Out of 8 crystals of two elements, I wanted one whose shear modulus came to 63.93 GPa within 2.00 GPa. I ran vdW-DF3-opt1 calculations in Quantum ESPRESSO, one candidate after another. The table below lists the volume per atom of each candidate, taken from earlier calculations.

| candidate | structure | volume per atom (Å³) |
|---|---|---|
| YS | rock salt | 20.59 |
| TaPd | P4/nmm | 16.28 |
| TaV2 | cubic Laves | 14.64 |
| TiTe2 | P6_3/mmc | 27.05 |
| GaCu7 | Fm-3m | 11.68 |
| LaS | rock salt | 24.73 |
| TiTe2 | CdI2 type | 26.11 |
| TaPd | R-3m | 16.17 |

Among crystals of two elements, earlier results showed volume per atom and shear modulus mostly moving in opposite directions: a larger volume per atom usually meant a lower shear modulus. This guided the choice. I started with LaS, which gave 42.36 GPa. That was too low, so I took a crystal with a smaller volume per atom next: TaPd (P4/nmm), with a volume per atom of 16.28 Å³. It gave 63.81 GPa. That matched the target of 63.93 GPa within the tolerance, which made this crystal the answer.